Question: at what biaxial strain in the (100) plane does the Fermi velocity of IrRu3 (Imm2) reach 5.65 ×10⁵ m/s, within 0.02 ×10⁵ m/s? I answered this with PBE calculations in VASP. The setting can only take the values -1.6, -0.8, 0, +0.8 and +1.6 %.

The initial calculation at 0 % gives 5.78 ×10⁵ m/s.

The value is above target. To find the direction, a second run at +0.8 % gives 5.66 ×10⁵ m/s. The target was 5.65 ×10⁵ m/s, and this result is within the tolerance, which ends the search.